Screening crystals of space group P3m1 that contain tellurium for a chosen volume per atom

The task: find, among 10 crystals of space group P3m1 that contain tellurium, a crystal whose volume per atom is 35.8 Å³ within 0.5 Å³. We run PET-MAD-S 1.6+D3(BJ) in UPET, one candidate at a time. For all candidates the mean atomic mass is known in advance:

| candidate | mean atomic mass (u) |
|---|---|
| PTeI | 95 |
| SbTeI | 125 |
| Ga8Te3Se5 | 83 |
| BiTeI | 154 |
| LaGaTe3 | 118 |
| AsTeI | 110 |
| Ga2TeSe | 87 |
| NaBiTe2 | 122 |
| Zn2TeSe | 84 |
| Ga4TeSe2S | 75 |

The choice follows a trend seen for crystals of space group P3m1 that contain tellurium. Earlier results show that a higher mean atomic mass mostly comes with a larger volume per atom.

1. First up is AsTeI, which gives 32.0 Å³.
2. Since that is too low, we choose SbTeI, with a higher mean atomic mass of 125 u, and obtain 36.1 Å³.

The search stops with this crystal, since it is the one we were looking for.